This search looks for the pressure that brings the volume per atom of Sn2Se6C (C222) to 31.4 Å³ within 0.3 Å³. All runs use PET-OMAD-S in UPET. Runs are possible at 0, 1.5, 3, 4.5 and 6 GPa only, so the answer has to be one of these settings.

With the setting at 0 GPa, the first result is 32.9 Å³. It is known that pressure lowers the volume per atom. With the current value too high, this points to 1.5 GPa, and the result there is 31.2 Å³. This meets the target of 31.4 Å³: at 1.5 GPa, the value is 31.2 Å³, after two runs. Interpolation between the runs puts the setting for exactly 31.4 Å³ at about 1.32 GPa.